Searching crystals of four elements for a chosen shear modulus

The task: find, among 13 crystals of four elements, a crystal whose shear modulus is 68 GPa, within 4 GPa. Each candidate gets its own PBE calculation in the unnamed plane-wave code.

The table lists the volume per atom of every candidate, taken from earlier calculations.

| candidate | structure | volume per atom (Å³) |
|---|---|---|
| Sr2GaSbO6 | P4/mmm | 12.9 |
| TiAl2GaSb4 | P-4m2 | 30.6 |
| HfTiSbP | P6_3mc | 19.4 |
| Sc4AlGaN6 | C2 | 10.7 |
| ZrHfTi2S8 | P2 | 21.0 |
| HfTa2Mo2C5 | C2/m | 11.2 |
| AlGa3B2P6 | Cm | 17.5 |
| CaMgHf2P4 | P4/mmm | 19.4 |
| Ba3Zr2SnO9 | Cmmm | 14.9 |
| ZnCd2HgSe4 | Cm | 28.3 |
| Zn6Te2SeS3 | P31m | 23.7 |
| TiAu2MoO6 | P4/mmm | 12.1 |
| AlBPN | P3m1 | 11.6 |

The choice follows a trend seen in earlier results for crystals of four elements. Those with a larger volume per atom mostly have a lower shear modulus.

We begin the search with Zn6Te2SeS3 and obtain 27 GPa.

Too low. A smaller volume per atom should help, so we try AlGa3B2P6 (17.5 Å³) and get 67 GPa.

This crystal meets the requirement, and we end the search.